**Candidate search for a given effective hole mass among crystals of space group Pm**

Among 12 crystals of space group Pm, one with an effective hole mass of 0.415 mₑ ± 0.060 mₑ is sought. Each candidate is calculated in turn, using PBE in VASP.

Earlier calculations give the following values of minimum direct gap for the candidates.

```json
[
  {"candidate": "GaAl3N4", "minimum direct gap (eV)": 3.39},
  {"candidate": "Y2AlGaIn2N6", "minimum direct gap (eV)": 1.37},
  {"candidate": "Ga4Te2SeS", "minimum direct gap (eV)": 1.17},
  {"candidate": "Al2GaBAs4", "minimum direct gap (eV)": 0.42},
  {"candidate": "Al3In2As3N8", "minimum direct gap (eV)": 0.81},
  {"candidate": "Ta2NbPO10", "minimum direct gap (eV)": 1.46},
  {"candidate": "ZnAl6SiN8", "minimum direct gap (eV)": 3.79},
  {"candidate": "AlIn2BN4", "minimum direct gap (eV)": 0.77},
  {"candidate": "Si7SnC8", "minimum direct gap (eV)": 1.58},
  {"candidate": "Al3BP2N2", "minimum direct gap (eV)": 0.75},
  {"candidate": "Y3AlGa3InN8", "minimum direct gap (eV)": 1.57},
  {"candidate": "ScGa2BP4", "minimum direct gap (eV)": 0.91}
]
```

For crystals of space group Pm, earlier results indicate that minimum direct gaps and effective hole masses mostly rise together. Candidates are chosen accordingly.

The search begins with Al2GaBAs4, which gives 0.195 mₑ. That is too low. Next comes a crystal with a larger minimum direct gap: Al3In2As3N8, at 0.81 eV. It gives 1.070 mₑ. Linear estimate: target at minimum direct gap ≈ 0.52 eV. The closest remaining candidate, Al3BP2N2 at 0.75 eV, gives 0.419 mₑ. This crystal is the one sought. Search complete.